Screening crystals that contain zinc for longitudinal speed of sound

Among 12 crystals that contain zinc, one with a longitudinal speed of sound of 3.298 km/s, to within 0.100 km/s, is sought. Each candidate is calculated in turn with SevenNet-l3i5 in SevenNet. Below is the volume per atom of each candidate, taken from earlier calculations.

| candidate | structure | volume per atom (Å³) |
|---|---|---|
| Mg2Zn2AgAu | P-6m2 | 17.925 |
| Zn4SiSnO8 | F-43m | 11.111 |
| Mg3ZnGe4O12 | C2 | 11.378 |
| Mg3Zn4CdO8 | R-3m | 10.480 |
| ZnHgO2 | P3m1 | 15.186 |
| ZnCdGe2O6 | R3 | 11.147 |
| NbZn2 | cubic Laves | 15.144 |
| ZnCdNiSn | P3m1 | 19.648 |
| ScZnInO4 | R3m | 13.092 |
| MgZn3Ge4O12 | C2 | 12.311 |
| V2ZnAl | P4/mmm | 14.120 |
| HfZn4SnO8 | P2/m | 12.105 |

The choice among crystals that contain zinc is guided by earlier results. Within crystals that contain zinc, a larger volume per atom mostly comes with a lower longitudinal speed of sound.

1. A first calculation for ZnHgO2 yields 3.937 km/s.
2. This is too high, so a crystal with a larger volume per atom is next: Mg2Zn2AgAu, at 17.925 Å³. It gives 3.248 km/s.

This is the crystal that was looked for, and the search ends.